For MgHgS2 (P-4m2), the pressure is sought at which the minimum direct gap equals 1.010 eV within a tolerance of 0.008 eV. The minimum direct gap is calculated with LDA using CP2K. Calculations are available only at 0, 1, 2 and 4 GPa.

At 0 GPa, the starting point, the calculation gives 0.967 eV.

A value that is too low at the very edge of the range leaves only one direction open. Accordingly, 1 GPa is tried next, with a result of 1.011 eV.

The result meets the target of 1.010 eV within the tolerance, so the search stops after two runs.

By interpolation between the runs, the exact target of 1.010 eV would correspond to about 0.98 GPa.